Calculations with PET-MAD-S 1.6 in UPET serve to establish the pressure at which AlBiO3 (cubic perovskite) attains a density of 9.15 g/cm³, within 0.02 g/cm³. The available runs are restricted to the settings 0, 2, 4, 6 and 8 GPa.

Starting at 2 GPa, the calculation returns 9.00 g/cm³.
It is known that pressure raises the density. With the present value too low, the appropriate next setting is 6 GPa, and it gives 9.16 g/cm³.
With 9.16 g/cm³ at 6 GPa, the target of 9.15 g/cm³ is met. In total, two runs were needed.
The setting for exactly 9.15 g/cm³, interpolated between the runs, is about 5.75 GPa.